In this exercise we search among 9 crystals of space group Pmm2 that contain sulfur for one whose band gap is 1.839 eV within 0.040 eV. Each candidate is calculated in turn with r2SCAN+D3(BJ) in VASP. The calculations were done on structures relaxed beforehand with a separate method, r2SCAN. The table below gives the mean atomic mass of each candidate, which is known in advance.

```
candidate   mean atomic mass (u)
Cd3HgSe2S2                    95
Zn3HgSe2S2                    77
Mg3HgSe2S2                    62
Mg2Hg2Te3S                   108
Mg2Zn2Te3S                    74
Zn3CdS4                       55
Be3HgSe2S2                    56
Cd4TeSe2S                     96
Mg2Cd2Te3S                    86
```

Earlier results for crystals of space group Pmm2 that contain sulfur show that mean atomic mass and band gap mostly move in opposite directions, so that a higher mean atomic mass tends to go with a smaller value of band gap. We use this to guide the choice among the candidates. First we calculate Mg2Zn2Te3S and obtain a band gap of 1.628 eV. We are below the target and therefore move to a lower mean atomic mass. For Mg3HgSe2S2, at 62 u, we find 1.838 eV. The result meets the condition, so this is the crystal sought, found after two runs.